## Finding the strain along [001] under uniaxial stress that gives W4Mo3 (C2/m) the density we want

At what strain along [001] under uniaxial stress does the density of W4Mo3 (C2/m) reach 15.55 g/cm³, to within 0.01 g/cm³? In this example we answer that question with PBEsol calculations in VASP. Only the following settings are available for the runs: -0.75, 0, +0.75 and +1.5 %.

Starting at -0.75 %, we obtain 15.63 g/cm³. With the value currently too high, we can use the fact that stretching a crystal usually lowers its density. This points us to +0.75 %, which gives 15.55 g/cm³. That falls within the tolerance, and the search is complete.